**The biaxial strain in the (0001) plane at which Pt2SnS6 (P-3m1) reaches a given minimum direct gap**

The runs below search for the biaxial strain in the (0001) plane that gives Pt2SnS6 (P-3m1) a minimum direct gap of 1.847 eV, allowing 0.010 eV either way. They were done with HSE06 in VASP. The crystal structures had been relaxed with PBE+D3(BJ) before these calculations were made. Calculations exist at -2, -1, 0, +1 and +2 %. Settings in between were not run.

Starting at +2 %, the calculation gives 1.582 eV. The first run used a setting at one end of the available range, and its value came out too low. Only settings on one side of it remain, so the next run uses +1 %. It gives 1.641 eV. The last two runs define a straight line that meets the target at about -2.5 %. The nearest setting available is -2 %, where the calculation gives 1.845 eV. That lies close enough to the target of 1.847 eV, so no further runs are needed.

For reference, every run mentioned so far is collected in the following table in the order it was carried out.

```
strain (%)  minimum direct gap (eV)
2                             1.582
1                             1.641
-2                            1.845
```